For HfTiS4 (I-4m2), we look for the biaxial strain in the (100) plane that brings the density to 4.322 g/cm³, within 0.006 g/cm³. Each run uses PBE in Quantum ESPRESSO. The settings we can actually compute are 0, +0.5, +1 and +1.5 %, and that is the full list.

We start at +1 % and get 4.335 g/cm³. Right now we are too high. Here the physics helps: stretching a crystal usually lowers its density. That points us to +1.5 %, which gives 4.304 g/cm³. Between +1 % and +1.5 % there is no other setting, and the target of 4.322 g/cm³ lies between their results. Neither is within the tolerance, so we report the closer one, +1 %, with 4.335 g/cm³. Linear interpolation puts the target at about +1.21 %.